# Finding a crystal with a set volume per atom among crystals that contain caesium

The goal is a volume per atom of 33.5 Å³, to within 2.0 Å³, among 14 crystals that contain caesium. Candidates are calculated one after another with PBE in VASP.

The mean atomic mass of each candidate is already known:

| candidate | mean atomic mass (u) |
|---|---|
| CsCl3 (Cu3Au type) | 59.81 |
| Cs2NdSe (P4/nmm) | 122.26 |
| CsSnI3 (cubic perovskite) | 126.46 |
| CsSe (P6_3mc) | 105.94 |
| Cs4Zn (Pm-3m) | 119.40 |
| CsC (P6_3/mmc) | 72.46 |
| Cs3H (Pmmm) | 99.93 |
| CsC2 (CdI2 type) | 52.31 |
| CsP2 (P4/mmm) | 64.95 |
| Cs3Ge2S3 (R-3m) | 80.02 |
| CsI (R3m) | 129.91 |
| CsI (CsCl type) | 129.91 |
| Cs3N (Im-3m) | 103.18 |
| CsAs2 (P6/mmm) | 94.25 |

The mean atomic mass serves as a guide here, since earlier results for crystals that contain caesium show that a higher mean atomic mass mostly comes with a larger volume per atom.

We start with CsI (R3m) and obtain 60.6 Å³. Too high, so next comes a crystal with a lower mean atomic mass: CsAs2, at 94.25 u. It gives 34.8 Å³. That is the crystal sought. Search complete after two runs.